The task is to pick, from 11 crystals that contain silver, a crystal with a mean nearest-neighbour distance of 2.82 Å within 0.05 Å. We calculate the mean nearest-neighbour distance with RPBE in SIESTA 5.4.2, one candidate at a time. For each candidate, the mean atomic mass is known in advance, as listed here.

```
candidate           mean atomic mass (u)
KAgMo2C2 (P-6m2)                      60
Rb5Ag3 (P3m1)                         94
CoAg2O2 (R-3m)                        61
CuAg2O2 (R-3m)                        62
AgBS2 (I-42d)                         46
LiY6Ag (P-6m2)                        81
LiAg2 (P-62m)                         74
Ba2AgAuBi2 (P-3m1)                   166
Hf2Ag (I4/mmm)                       155
La2ZnAgSb4 (P-4m2)                   117
TiAl2Ag (Heusler)                     52
```

The choice is guided by a trend seen in earlier results for crystals that contain silver: a higher mean atomic mass mostly comes with a larger mean nearest-neighbour distance. The search opens with Ba2AgAuBi2, whose mean nearest-neighbour distance is 3.21 Å. This is too high, so we turn to a crystal with a lower mean atomic mass: La2ZnAgSb4, with 117 u. It gives 3.10 Å. The result is too high. Following the rule of thumb, we pick Rb5Ag3, which has a lower mean atomic mass of 94 u, and obtain 3.55 Å. Against expectation, Rb5Ag3 moved away from the target, a reminder that the mean atomic mass is only a rough guide. Since the result is too high, we move to TiAl2Ag, whose mean atomic mass of 52 u is lower. Its result is 2.80 Å. This is the crystal that was sought, so the search ends here.